Which of the crystals that contain scandium had the wanted volume per atom

Which of 14 crystals that contain scandium had a volume per atom of 13.9 Å³, within 0.7 Å³? The volume per atom was calculated for one candidate at a time with PBE in VASP. The known mean atomic mass of the candidates is shown in the following table.

| candidate | structure | mean atomic mass (u) |
|---|---|---|
| ScH5 | P6/mmm | 8.3 |
| KScBr4 | F-43m | 67.3 |
| ScBSb3 | P6/mmm | 84.2 |
| ScGa3N2 | P6/mmm | 47.0 |
| ScGa2N3 | P-3m1 | 37.7 |
| ScAl4N | F-43m | 27.8 |
| Sc3Cu2 | P-3m1 | 52.4 |
| ScSbSe3 | P4/mmm | 80.7 |
| Sc3W | Pm-3n | 79.7 |
| MgSc2C2 | P-6m2 | 27.6 |
| ScSi5 | P4/nmm | 30.9 |
| ScInTeSe | Immm | 91.6 |
| Sc5S | P-3m1 | 42.8 |
| LuScN2 | P4/mmm | 62.0 |

Previous calculations on crystals that contain scandium had shown a tendency for the volume per atom to be larger when the mean atomic mass was higher. That tendency guided which candidate came next.

Sc3W was calculated first. Its volume per atom came to 21.1 Å³.

Too high, and the search moved to a lower mean atomic mass, choosing Sc3Cu2 (52.4 u), which gave 20.0 Å³.

The value was too high, pointing to a lower mean atomic mass. The next candidate, ScSi5 with 30.9 u, gave 17.9 Å³.

With the result too high, the next pick was ScH5, whose mean atomic mass was lower at 8.3 u. It gave 6.6 Å³.

The last two points, on a straight line, placed the target at a mean atomic mass of about 22.9 u. Among those left, MgSc2C2 with 27.6 u came closest. Its result was 13.9 Å³.

That was close enough to 13.9 Å³, so this crystal was the one the search had been looking for. It took five runs.